The lattice parameter a of AlN (zinc blende) is to be brought to 4.691 Å, within 0.020 Å, by adjusting the share of Al replaced by Sc. Each run is an LDA calculation in CP2K 2026.2. Results can be obtained at 0, 25, 50, 75 and 100 % and at no other setting.

The search begins at 100 %, which gives 4.803 Å.

At the extreme setting used first, the value was too high. This leaves only the settings on one side to be tried. The run at 75 % gives 4.690 Å. The result meets the target within the tolerance, and the search stops here, after two runs.